### Which biaxial strain in the (010) plane yields the wanted band gap in Sc2Ga3InN6 (Pm)

The goal is the biaxial strain in the (010) plane at which Sc2Ga3InN6 (Pm) has a band gap of 0.30 eV, to within 0.01 eV. Each run uses PBEsol in VASP. The choice of setting is limited to -1.5, -0.75, 0, +0.75 and +1.5 %.

The first run, at 0 %, gives 0.39 eV. This is too high. With a single run the direction is unknown, so we test -0.75 % and get 0.43 eV.

A linear estimate from the last two points gives about +1.69 %. We run the closest available setting, +1.5 %, and get 0.20 eV. By a linear estimate, the target lies at about +0.52 %. The closest available setting is +0.75 %, and it gives 0.30 eV. Close enough to the target of 0.30 eV. The search ends after four runs.